# How the isotropic strain can be chosen to give SnO2 (rutile) a required energy above the undeformed crystal

The task is to find the isotropic strain at which SnO2 (rutile) has an energy above the undeformed crystal of 44 meV/atom, allowing a deviation of 3 meV/atom. To do so, we perform calculations with LDA in the unnamed plane-wave code. It should be kept in mind that runs are possible at -3, -2.4, -1.8, -1.2 and −0.6 % and at no other settings.

A first calculation is made at −0.6 %. The result is 3 meV/atom.

The value so far is too low. We know that the energy rises as the crystal is deformed further, so the next setting to try is −1.2 %. It gives 11 meV/atom.

Since the last step brought us closer without reaching the target, we continue in the same direction to −1.8 %. The result is 25 meV/atom.

The direction was correct, but the target has not yet been reached. Continuing to −2.4 %, we obtain 45 meV/atom.

This lies within the tolerance, and we stop the search at this point.